Among 11 crystals that contain selenium, the one sought has a volume per atom of 28.90 Å³, allowing 0.70 Å³. Its volume per atom is obtained candidate by candidate with PBE in VASP.

The table lists the candidates with their known mean atomic masses.

| candidate | structure | mean atomic mass (u) |
|---|---|---|
| AgSn2SeI3 | Amm2 | 115 |
| Sb5Se | P-62m | 115 |
| Li2LuSe2Cl | P4/mmm | 64 |
| Sb2Se3 | F-43m | 96 |
| ZrPdSe4 | F-43m | 86 |
| TiGa3Se2 | P6/mmm | 69 |
| Sc4GeSe | I422 | 55 |
| Ga3As4Se | P4/mmm | 73 |
| Ge2Sb2Se | P-6m2 | 94 |
| BSe | I4/mcm | 45 |
| Al3Se2 | R-3m | 48 |

Earlier results for crystals that contain selenium show that those with a higher mean atomic mass mostly have a larger volume per atom. This guides the choice among the candidates. Starting with AgSn2SeI3 gives 36.56 Å³. Since the result exceeds the target, Ge2Sb2Se follows, its mean atomic mass being lower at 94 u. The result is 28.77 Å³. This is the crystal the search was looking for, found after two runs.